## The effective electron mass across crystals that contain hydrogen: looking for a given value

Which of 10 crystals that contain hydrogen has an effective electron mass of 0.27 mₑ, within 0.03 mₑ? To find out, I calculated the effective electron mass for one candidate at a time. I used PBEsol in the unnamed code. For each candidate, the band gap is already known from earlier work. The table shows these values.

| candidate | structure | band gap (eV) |
|---|---|---|
| Ba2ZnH6 | I4/mmm | 1.5 |
| SrCaH4 | Pmn2_1 | 2.7 |
| Ba8As4H2O | I4/mmm | 0.6 |
| Li2H6SeSO10 | P1 | 4.1 |
| RbKAl2H8 | Cmmm | 2.2 |
| RbH | rock salt | 2.7 |
| ZnH4SN2 | P2_1 | 3.1 |
| SrCa2Ga3Ge3H3 | R3 | 0.3 |
| Cs2AsPH4O8 | Pm | 4.3 |
| CdHBrO | P6_3mc | 1.6 |

The choice of candidate follows earlier results. For crystals that contain hydrogen, the band gap and the effective electron mass mostly rise together.

The first candidate is SrCaH4. Its effective electron mass comes out as 0.89 mₑ. This is too high. The next choice is SrCa2Ga3Ge3H3, which has a smaller band gap of 0.3 eV. Its result is 0.26 mₑ. The target of 0.27 mₑ is met within the tolerance. The search over crystals took two runs.